Task: find the biaxial strain in the (110) plane at which the strain normal to the plane of InPt5P (P4/mmm) reaches -0.33 %, within 0.08 %. We answer this with PET-MAD-S 1.6 calculations in UPET 0.3.1. You can run the calculation at -1, -0.5, +0.5 and +1 %, but at no other setting.

The first run is at -1 %. It gives 0.79 %. So far the result is too high. We use a known fact here: a crystal that is stretched in a plane usually gets thinner across it. This points to +0.5 %, which gives -0.37 %. This is close enough to -0.33 %. We stop after two runs.